**Finding the strain along [001] under uniaxial stress that gives CaF2 (fluorite) a chosen minimum direct gap**

The minimum direct gap of CaF2 (fluorite) depends on the strain along [001] under uniaxial stress. We look for the strain along [001] under uniaxial stress that gives 7.531 eV, within 0.005 eV. For this we run PBEsol+D3(BJ) calculations in Quantum ESPRESSO. Only a fixed set of settings is available. These are 0, +0.5, +1 and +1.5 %.

A first run at 0 % gives 7.630 eV.

The first run used the setting at one end of the range, and its result was too high. Only settings on one side of it are left. The next run uses +1 %. It gives 7.563 eV.

Draw a straight line through the last two results. It meets the target near +1.48 %. The closest setting we can use is +1.5 %, which gives 7.528 eV.

This result matches 7.531 eV within the tolerance. So the search is complete.

The next table collects the runs described so far. They are listed in the order they were made.

```
strain (%)  minimum direct gap (eV)
0                             7.630
1                             7.563
1.5                           7.528
```